Among 13 crystals of space group P3m1, I looked for an effective hole mass of 1.878 mₑ to within 0.040 mₑ, calculating one candidate at a time with r2SCAN in GPAW. For each candidate, the minimum direct gap is known from earlier calculations. Here are the values.

```
candidate	minimum direct gap (eV)
CaBeSeS	2.27
MgZn3O4	1.68
SiC5	3.64
Zn3Cd3Te5S	0.92
Zn8TeSe3S4	0.77
YScO3	4.52
AlBSbP	1.44
Cu2BrCl	0.89
Zn5HgTe3S3	0.51
MgZn7Se2S6	2.16
ScAl3N4	3.45
Ca2Mg4Bi3P	1.07
TiSi2GeO8	5.10
```

Earlier results for crystals of space group P3m1 show that those with a larger minimum direct gap mostly have a larger effective hole mass, and I used this to guide my choice.

I started with AlBSbP, which gives 0.270 mₑ.

That is too low, so next comes a crystal with a larger minimum direct gap: TiSi2GeO8, with 5.10 eV. It gives 1.872 mₑ.

This is the crystal I was looking for, and the search ends after two runs.